Our goal here: an electronic permittivity of 12.04 for ZrSiC2 (P6_3mc), within 0.01, by choosing the right strain along [0001] under uniaxial stress. All runs are done with r2SCAN in the unnamed code. The available settings are -2.25, -1.5, -0.75 and 0 %. Nothing in between can be computed.

At 0 %, our first calculation gives 12.21. The first run, at the outermost setting, gave a value that is too high. With that, the search can only move in one direction. Next comes -0.75 %, with a result of 12.12. Drawing a straight line through the last two results, the target lies near -1.42 %. The nearest available setting, -1.5 %, gives 12.03. That is close enough to 12.04, and the search ends after three runs.

For reference, here are all of the runs in the order they were carried out.

| strain (%) | electronic relative permittivity |
|---|---|
| 0 | 12.21 |
| -0.75 | 12.12 |
| -1.5 | 12.03 |